The objective is a mean nearest-neighbour distance of 2.05 Å for ZnO (single layer), to within 0.01 Å, by adjusting the biaxial strain in its plane. Each run is a PBEsol calculation in Quantum ESPRESSO. Calculations are available only at the following settings: 0, +0.75, +1.5 and +3 %.

A first calculation at +1.5 % yields 2.02 Å. The value so far is too low. Since stretching a crystal usually moves its atoms apart, the next run uses +3 %, which gives 2.05 Å. The result agrees with the target of 2.05 Å within the tolerance, so no further runs are needed.